The aim is to determine the pressure for which Sr2AlBiO6 (Fm-3m) attains a lattice parameter a of 7.85 Å, within a tolerance of 0.01 Å. The calculations are carried out in GPAW with r2SCAN. Calculations are available only at the following settings: 0, 3, 6 and 9 GPa.

The search begins at 0 GPa, where the result is 7.95 Å. So far the result is too high. It is known that pressure usually shortens the lattice parameters. The search therefore moves to 3 GPa, which yields 7.90 Å. A linear estimate based on the last two results places the target near 6.0 GPa. The closest setting that can be used is 6 GPa, and it yields 7.85 Å. This value meets the target of 7.85 Å within the tolerance, which concludes the search.